# Finding a target effective hole mass among crystals that contain cadmium

Which of 12 crystals that contain cadmium has an effective hole mass of 3.74 mₑ, within 0.02 mₑ? The effective hole mass is calculated with GLLB-SC in GPAW 26.7.0, one candidate at a time. Before these calculations, the structures had been relaxed with another method, PBE. Earlier calculations give the band gap for every candidate, as listed below.

```
candidate           band gap (eV)
CdSnTeSe (Pmm2)               0.4
Ga2CdSe4 (I-4)                2.4
Zn3CdSe4 (Pmm2)               1.8
Zn2CdHg3S6 (P3m1)             0.9
MgZnCd2Te4 (I-4)              2.0
MgCd3Se2S2 (Cmm2)             2.5
TiTl2CdTe4 (I-42m)            1.9
MgBeCd2Te4 (Cm)               2.3
Mg2Cd2Te3Se (Pmm2)            2.3
Sr3CdF8 (Pm-3m)               8.8
Zn5CdS6 (P3m1)                2.8
Mg3Cd5Te8 (Amm2)              2.2
```

To choose among the candidates, we use what earlier results for crystals that contain cadmium show: a larger band gap mostly comes with a larger effective hole mass.

The first candidate is Ga2CdSe4, with an effective hole mass of 0.39 mₑ. That is too low, so the next candidate has a larger band gap: Sr3CdF8, with 8.8 eV. It gives 3.75 mₑ. The search ends with this crystal, after two runs.